Search for the pressure that gives Y2GaAg (P4/mmm) a target maximum zone-centre phonon frequency without LO shift

At which pressure does Y2GaAg (P4/mmm) have a maximum zone-centre phonon frequency without LO shift of 148 cm⁻¹? A deviation of up to 1 cm⁻¹ is accepted. The search uses PET-OMat-S calculations run in UPET 0.3.1. No runs can be made at settings other than 0, 1.5, 3 and 6 GPa.

The first run is made at 1.5 GPa. It gives 153 cm⁻¹.

This is above the target. A second point is needed to see the trend. It is taken at 0 GPa and gives 148 cm⁻¹. The condition is fulfilled. No further runs are needed.